Out of 10 crystals of space group P4/mmm that contain oxygen, I want one whose bulk modulus comes to 181 GPa within 6 GPa. The calculations use MACE-MPA-0+D3(BJ) in MACE, and I do them for one candidate at a time.

Earlier calculations give the volume per atom for each candidate, as follows.

\begin{tabular}{lr}
\hline
candidate & volume per atom (Å³) \\
\hline
BaSrSO & 24.66 \\
CaHfAl2O6 & 9.77 \\
Ba2ZrSnO6 & 14.78 \\
Ba2YBiO6 & 16.23 \\
BaSrSeO & 26.74 \\
Ca2ZrPbO6 & 14.61 \\
LaTi2AgO6 & 11.83 \\
BaSrTeO & 30.91 \\
HfTiPb2O6 & 13.28 \\
Sr6SnPbO2 & 26.70 \\
\hline
\end{tabular}

Earlier results for crystals of space group P4/mmm that contain oxygen show that those with a larger volume per atom mostly have a lower bulk modulus. This relation guides the choice among the candidates. The first calculation, for Ba2ZrSnO6, gives a bulk modulus of 144 GPa. That is too low, so the next candidate should have a smaller volume per atom. I chose CaHfAl2O6, whose volume per atom is 9.77 Å³. It gives 200 GPa. A straight line through the last two results puts the target at a volume per atom of about 11.47 Å³. Of the remaining candidates, LaTi2AgO6 comes nearest (11.83 Å³), and it gives 201 GPa. The rule of thumb fails for LaTi2AgO6, whose result is further from the target. I note that volume per atom is not decisive and go on. Since the result is above the target, I picked a crystal with a larger volume per atom: Ca2ZrPbO6, at 14.61 Å³. It gives 146 GPa. Linear estimate from the last two results: a volume per atom of about 12.84 Å³. Nearest remaining candidate: HfTiPb2O6, with 13.28 Å³. Result: 178 GPa. This is the crystal I was looking for, so the search ends here.